Biaxial strain in the (001) plane needed for a chosen density in Ca3Ga8 (Immm)

The question is which biaxial strain in the (001) plane gives Ca3Ga8 (Immm) a density of 4.717 g/cm³, within 0.010 g/cm³. It was answered by calculations with r2SCAN in the unnamed plane-wave code. Calculations are available only at the following settings: -1, 0, +1 and +2 %.

Starting from 0 %, the first result is 4.821 g/cm³. The value so far is too high. Since stretching a crystal usually lowers its density, the next setting to try is +1 %, which gives 4.746 g/cm³.

That moved toward the target without reaching it. Going further, to +2 %, gives 4.679 g/cm³. Here the available settings are simply too coarse. The target of 4.717 g/cm³ falls between neighbouring settings +1 % and +2 %, and neither result is within the tolerance. Interpolating in a straight line gives about +1.4 %. The closest actual result is 4.746 g/cm³, for +1 %.

For reference, here are the runs from this entry in the order in which they were done.

```
strain (%)  density (g/cm³)
0                     4.821
1                     4.746
2                     4.679
```